To identify which of 10 crystals that contain indium has a band gap of 2.76 eV, within 0.10 eV, candidates are calculated singly with PBEsol in CP2K. Prior to these calculations, the structures were relaxed with r2SCAN.

Known values of mean atomic mass for all candidates are given below.

```
candidate          mean atomic mass (u)
MgHfIn2O6 (P-3m1)                  52.8
Hf2InN (P6_3/mmc)                 121.5
ZrIn2F6 (C2/m)                     48.3
LaInO3 (Pnma)                      60.3
AlGa2InP4 (Cm)                     50.6
In4Te5S (Cm)                      112.9
Al4In3As6N (R3m)                   65.4
In8AuSb (C222)                    123.7
In4Cu7Au (P2/m)                    91.8
InN (rock salt)                    64.4
```

The choice of candidates follows a trend seen in earlier results for crystals that contain indium, where a higher mean atomic mass mostly goes with a smaller band gap.

The calculation for MgHfIn2O6, chosen first, gives a band gap of 1.40 eV. The result is too low. The next candidate, ZrIn2F6, has a lower mean atomic mass (48.3 u) and gives 2.77 eV. At 2.77 eV, the result for ZrIn2F6 meets the target. In total, two runs were made.